This search sought the share of Al replaced by In giving Al3Ni (R-3m) a density of states near the Fermi level of 0.457 states/eV per atom, within 0.005 states/eV per atom. All runs used vdW-DF-cx with SIESTA 5.4.2. Runs were possible only at 0, 33.3, 50, 83.3 and 100 %.

A first calculation at 33.3 % returned 0.353 states/eV per atom. Too low, but one point did not fix the direction. A second run at 83.3 % gave 0.426 states/eV per atom. The last step went the right way but not far enough, so the next run was at 100 %. It gave 0.455 states/eV per atom. That met the target of 0.457 states/eV per atom within the tolerance, which closed the search.